At which biaxial strain in the (001) plane does the density of La4S5O (Cm) come to 4.80 g/cm³, within 0.01 g/cm³? This is determined from PBE calculations carried out in CP2K. Only the settings -3.6, -2.4, -1.2 and 0 % are accessible to the calculations.

At -1.2 %, the first calculation yields 4.73 g/cm³. The current value is too low. It is known that stretching a crystal usually lowers its density. The search therefore moves to -2.4 %, which yields 4.78 g/cm³.

Since the last step moved towards the target without reaching it, the setting is advanced further, to -3.6 %, where the value is 4.83 g/cm³. The available settings do not include one that reaches 4.80 g/cm³ within the tolerance. The results for the neighbouring settings -3.6 % and -2.4 % lie on either side of it, with -2.4 % the closer at 4.78 g/cm³. Linear interpolation between these results gives about -2.9 %.